### Finding the share of Zr replaced by Hf that gives Zr3Si3N8 (R3) the wanted Debye temperature

Calculations with PET-OMAD-S in UPET were used to determine the share of Zr replaced by Hf for which Zr3Si3N8 (R3) reaches a Debye temperature of 587.56 K, within 6.00 K. Calculations are available only at 0, 33.3, 66.7 and 100 %, so the answer is limited to these settings.

We started at 66.7 %, which gives 482.13 K. The value is below the target, but a single run gives no direction, so we tried 33.3 % next and obtained 535.58 K. The last two runs, joined by a straight line, suggest roughly 1 %, and the nearest setting we could use, 0 %, yields 585.70 K. This is within the tolerance, which ends the search after three runs.